A density of 2.93 g/cm³, within 0.09 g/cm³, is sought among 8 crystals of space group P6mm that contain sulfur. Candidates are calculated one after another with PBE in the unnamed code. Each candidate's mean atomic mass is known beforehand, as listed below.

| candidate | mean atomic mass (u) |
|---|---|
| TeS2F2 | 45.94 |
| ZnCd3SO | 75.11 |
| In3PS3 | 67.37 |
| BeCd2S3 | 55.00 |
| BaTl4S4 | 120.34 |
| Mg2BeS3 | 25.63 |
| In2S | 87.23 |
| ScSbS3 | 52.58 |

Earlier results for crystals of space group P6mm that contain sulfur show that those with a higher mean atomic mass mostly have a higher density. This trend guided the choice of candidates.

The first calculation, for BeCd2S3, gives 3.19 g/cm³. The result is too high. The next crystal, TeS2F2, has a lower mean atomic mass of 45.94 u. It yields 2.97 g/cm³. The crystal meets the condition. The search took two runs.